Task: find which of 10 crystals with the zinc-blende structure has a volume per atom of 45.1 Å³, within 0.6 Å³. The volume per atom is calculated for one candidate at a time with r2SCAN+D3(BJ) in VASP. The known mean atomic mass of each candidate is listed below.

```
candidate  mean atomic mass (u)
PtSe                     137.03
TlB                      107.59
BeTe                      68.31
TaN                       97.48
InAs                      94.87
GaF                       44.36
BAs                       42.87
SnTe                     123.16
BeS                       20.54
CuO                       39.77
```

In earlier results for crystals with the zinc-blende structure, mean atomic masses and volumes per atom mostly moved in the same direction: a higher mean atomic mass, a larger volume per atom. This trend guides the selection here. Run 1: GaF, 22.1 Å³. Too low. Moving to a higher mean atomic mass, SnTe (123.16 u) is calculated and yields 45.4 Å³. The value agrees with 45.1 Å³ within tolerance, which identifies this crystal as the one being searched for.